### Search over shear strain between [001] and [110] for a target mean nearest-neighbour distance in TaNbRu6 (P4/mmm)

This report covers a search for the shear strain between [001] and [110] that gives TaNbRu6 (P4/mmm) a mean nearest-neighbour distance of 2.716 Å within 0.002 Å, based on r2SCAN calculations in VASP 6.6.1. Calculations are restricted to the settings 0, +1.2, +2.4 and +3.6 %.

The first run, at 0 %, gives 2.740 Å. Setting +2.4 % was chosen next. The first run, at the end of the available range, had given a value above the target, which leaves only settings on one side. The run with +2.4 % gives 2.717 Å. That meets the target of 2.716 Å within the set tolerance, so no further runs are needed.